Using VASP with PBE, I looked for the biaxial strain in the (0001) plane at which the volume per atom of CdHgTeSe (R3m) came to 33.30 Å³, allowing a deviation of 0.06 Å³. I was limited to runs at 0, +1, +2 and +3 %, so no intermediate settings were tried.

My first run was at +2 %. It gave 34.15 Å³. With the result too high, I used the fact that stretching a crystal usually gives it more volume to pick the side of the next step. 0 % gave 33.33 Å³. That matched the target of 33.30 Å³ within the tolerance, so I stopped.